# Tuning the density of LaB6 (Pm-3m) through the pressure

In this section I look for the pressure that brings the density of LaB6 (Pm-3m) to 4.930 g/cm³, within 0.010 g/cm³, with calculations done in GPAW at the PBEsol level. Only the settings 0, 2.5, 5, 7.5 and 10 GPa were available for the runs.

Starting at 0 GPa, the calculation returns 4.807 g/cm³.
Physics gives a clear hint here: pressure raises the density. With the value too low, the next setting to try was 2.5 GPa, and it produced 4.872 g/cm³.
From a linear estimate based on the last two runs, the target should be reached at about 4.7 GPa. Running at the nearest available setting, 5 GPa, gives 4.935 g/cm³.
This is close enough to the target of 4.930 g/cm³, so the search ended after three runs.

Every run described in this section appears in the table below, ordered from first to last.

| pressure (GPa) | density (g/cm³) |
|---|---|
| 0 | 4.807 |
| 2.5 | 4.872 |
| 5 | 4.935 |